The question is which biaxial strain in the (001) plane brings the volume per atom of SiC (zinc blende) to 10.447 Å³, within 0.010 Å³. Runs with Tersoff in LAMMPS 22 Jul 2025 are used to find it. Runs could be carried out at -0.5, 0, +0.5 and +1 % and at no other setting.

The search begins at 0 %, which gives 10.355 Å³. The value obtained so far was too low. It is known that stretching a crystal usually gives it more volume. The next run therefore used +1 %, on the side this points to. It gave 10.485 Å³. A straight line through the last two runs reaches the target at about +0.71 %. The nearest available setting is +0.5 %, which gives 10.420 Å³. Between the neighbouring settings +0.5 % and +1 %, the result passes the target of 10.447 Å³. Neither of the two results is close enough to count. The closest is the one for +0.5 %, at 10.420 Å³. The target would be reached at about +0.71 % if the result varied linearly between them.

All runs are collected in the following table. They appear in the order in which they were carried out.

```
strain (%)	volume per atom (Å³)
0	10.355
1	10.485
0.5	10.420
```